We want to find, among 11 crystals that contain gallium, one with a maximum zone-centre phonon frequency without LO shift of 620.47 cm⁻¹ (within 20.00 cm⁻¹). Each candidate is calculated in turn using MACE-MPA-0 in MACE 0.3.16.

The bulk modulus values below come from earlier calculations, one for each candidate.

```json
[
  {"candidate": "TaGaO4", "structure": "P2/c", "bulk modulus (GPa)": 185},
  {"candidate": "AlGa4Sb5", "structure": "I-4", "bulk modulus (GPa)": 50},
  {"candidate": "GaInS3", "structure": "R32", "bulk modulus (GPa)": 80},
  {"candidate": "Li3AlGa2O6", "structure": "P-31m", "bulk modulus (GPa)": 125},
  {"candidate": "Ti4Al3Ga", "structure": "Pmmm", "bulk modulus (GPa)": 124},
  {"candidate": "Mn3Ga2Co6Sn", "structure": "P-3m1", "bulk modulus (GPa)": 167},
  {"candidate": "LaYGa2O6", "structure": "Fm-3m", "bulk modulus (GPa)": 189},
  {"candidate": "AlGaMo4C2", "structure": "P-6m2", "bulk modulus (GPa)": 182},
  {"candidate": "YGaO3", "structure": "R32", "bulk modulus (GPa)": 158},
  {"candidate": "GaCd2CuSe4", "structure": "Cm", "bulk modulus (GPa)": 44},
  {"candidate": "AlGaInAs3", "structure": "Imm2", "bulk modulus (GPa)": 62}
]
```

For crystals that contain gallium, earlier results show that those with a higher bulk modulus mostly have a higher maximum zone-centre phonon frequency without LO shift. That helps decide which candidate to try next.

I started with LaYGa2O6, whose maximum zone-centre phonon frequency without LO shift comes out as 790.00 cm⁻¹. This is too high. Going to a lower bulk modulus leads to YGaO3, at 158 GPa, which gives 600.95 cm⁻¹. This crystal matches the target within tolerance, which ends the search.